For SnPbO2 (P4mm), we look for the biaxial strain in the (001) plane that brings the volume per atom to 17.9 Å³, within 0.1 Å³. The runs are done with PBE+D3(BJ) in VASP 6.6.1. Runs can only be done at -4.5, -3, -1.5 and 0 %. Nothing in between is available.

We start at 0 % and obtain 18.7 Å³.

The value so far is too high. Since stretching a crystal usually gives it more volume, the next run moves to -3 %, which gives 18.1 Å³.

Joining the last two results by a straight line gives about -4.0 % for the target. At -4.5 %, the nearest setting, the result is 17.9 Å³.

The target of 17.9 Å³ is met within the tolerance, and the search finishes after three runs.